# Finding which of the crystals of space group C2/m reach a wanted volume per atom

The question is which of 11 crystals of space group C2/m has a volume per atom within 0.80 Å³ of 20.63 Å³. Calculations with LDA in the unnamed plane-wave code are made for one candidate after another.

The candidates and their known mean atomic masses are listed below.

| candidate | mean atomic mass (u) |
|---|---|
| Si3Sn | 51 |
| Nb2O5 | 38 |
| Te | 128 |
| Mg3Zr | 41 |
| InSe | 97 |
| I | 127 |
| CoGe | 66 |
| NbAs2 | 81 |
| Ni3Se4 | 70 |
| Ga2O3 | 37 |
| C | 12 |

Among crystals of space group C2/m, a higher mean atomic mass mostly goes with a larger volume per atom, as earlier results show. The search uses this to choose the next candidate.

The first candidate is Si3Sn. Its volume per atom comes out as 22.73 Å³. The result is above the target. The next candidate, Mg3Zr, has a lower mean atomic mass of 41 u and gives 20.50 Å³. This value is within the tolerance. The search thus ends after two runs with this crystal.